Runs with PBE+D3(BJ) in VASP are used to find the biaxial strain in the (0001) plane at which the strain normal to the plane of W4TeSe7 (P3m1) equals -1.2 % within 0.1 %. Calculations are available only at the following settings: -3, -1.5, +1.5 and +3 %.

We start at -1.5 % and obtain 0.6 %.

The value so far is too high. Since a crystal that is stretched in a plane usually gets thinner across it, the next run moves to +1.5 %, which gives -0.6 %.

The last two runs, joined by a straight line, point to about +3.0 %. The run at +3 %, the nearest setting, gives -1.1 %.

Here the result meets the tolerance, and the search ends.